Using PBE in ABINIT, the pressure is varied until the Fermi velocity of Mo (bcc) lies within 0.009 ×10⁵ m/s of 7.814 ×10⁵ m/s. Runs are possible at 0, 1.5, 3 and 6 GPa only, so the answer has to be one of these settings.

Starting at 1.5 GPa, the calculation gives 7.863 ×10⁵ m/s. The result lies above the target. To find out which way to move, the next run is made at 6 GPa, which gives 7.991 ×10⁵ m/s.

Drawing a straight line through the last two results puts the target at about -0.2 GPa. Of the available settings, 0 GPa is nearest, and it gives 7.819 ×10⁵ m/s. This is within the tolerance, and the search ends after three runs.